The band gap is to be 1.263 eV, within 0.050 eV, for one of 9 crystals that contain gallium. Candidates are calculated singly with WC, using GPAW 26.7.0.

We begin with the formation energy of each candidate, known from earlier calculations.

| candidate | structure | formation energy (eV/atom) |
|---|---|---|
| GaCu2BSe4 | I-4 | -0.2888 |
| GaP | wurtzite | -0.3785 |
| GaBSbN | P3m1 | 0.0657 |
| BeGaPt2 | Heusler | -0.5554 |
| GaPt2W | Heusler | 0.0032 |
| Ga4As3P | P-43m | -0.3212 |
| BaZrGa2O6 | P4/mmm | -2.2604 |
| Ga4AsP3 | P-43m | -0.3603 |
| GaIn2Sb3 | P3m1 | -0.0829 |

In earlier results for crystals that contain gallium, the formation energy and band gap mostly move in opposite directions, a higher formation energy going with a smaller band gap. This shapes the choice.

First, GaIn2Sb3: 0.000 eV. Too low. We therefore take BaZrGa2O6, whose formation energy is lower (-2.2604 eV/atom), and obtain 1.534 eV. The value is too high. Moving to a higher formation energy, GaP (-0.3785 eV/atom) gives 1.255 eV. We have found the crystal matching 1.263 eV, after three runs.